# Screening crystals of space group P4/mmm for a target density of states near the Fermi level

Using WC in Quantum ESPRESSO 7.5, the density of states near the Fermi level is calculated for candidates from 12 crystals of space group P4/mmm in turn until one lies within 0.040 states/eV per atom of 0.510 states/eV per atom.

The table lists the mean nearest-neighbour distance of each candidate, taken from earlier calculations.

```
candidate  mean nearest-neighbour distance (Å)
NiPt                                    2.6111
VRuSi2                                  2.5359
ZrTaC2                                  2.2726
FeNi                                    2.4752
Al3Cu                                   2.6389
TiMoSi4                                 2.6209
CuPt                                    2.6269
TiTaC2                                  2.1889
HfTiCN                                  2.2036
NbRu                                    2.7313
Nb4CN3                                  2.1948
NiAu                                    2.6351
```

To steer the search, the trend from earlier results for crystals of space group P4/mmm is used. Where the mean nearest-neighbour distance is larger, the density of states near the Fermi level is mostly higher as well. For the first candidate, HfTiCN, the density of states near the Fermi level comes out as 0.283 states/eV per atom. The value falls short of the target, so the search moves to a larger mean nearest-neighbour distance. ZrTaC2, at 2.2726 Å, gives 0.286 states/eV per atom. The result is too low, so the next candidate has a larger mean nearest-neighbour distance: VRuSi2, at 2.5359 Å. It gives 0.811 states/eV per atom. Since the value is above the target, a crystal with a smaller mean nearest-neighbour distance is chosen next. This is FeNi (2.4752 Å), which gives 0.624 states/eV per atom. No remaining candidate has a mean nearest-neighbour distance between 2.2726 Å and 2.4752 Å, which is where the results and the search rule place the wanted crystal. The search therefore ends without a match after four runs. Of the crystals computed, FeNi came closest, with 0.624 states/eV per atom.